This entry searches for the biaxial strain in the (0001) plane at which the in-plane stress of In2CuSnO6 (P-6m2) is 1.177 GPa, allowing 0.200 GPa. PBEsol calculations in VASP supply the values. The setup allows runs at -1, -0.5, +0.5 and +1 %, with no settings in between or beyond these.

I start at -0.5 %, which gives -1.249 GPa.

The value so far is too low. Since more stretching needs more tensile stress, the next run moves to +0.5 %, which gives 1.227 GPa.

The run at +0.5 %, with 1.227 GPa, meets the target. Two runs were needed.